Using r2SCAN in the unnamed plane-wave code, we look for the biaxial strain in the (001) plane that brings the Drude plasma energy of Nb (bcc) to 9.028 eV, within 0.040 eV. What we have to work with is a fixed set of settings, namely -3, -1.5, 0, +1.5 and +3 %.

We start at 0 %, which gives 9.282 eV. We're too high, and we need a second point to see the trend, so we run at -3 %. The result is 9.415 eV. We stepped the wrong way there. Going to +3 %, on the opposite side, gives 8.898 eV. From the last two runs, a straight line suggests about +1.5 %. So +1.5 % is next, being the nearest we have, and it comes out at 9.108 eV. Here the search ends without a setting that works. The target of 9.028 eV lies between the results for +1.5 % and +3 %, which are neighbours among the available settings, but neither result is within the tolerance. The closer of the two is +1.5 %, with 9.108 eV, and a straight line between the two results would reach the target at about +2.1 %.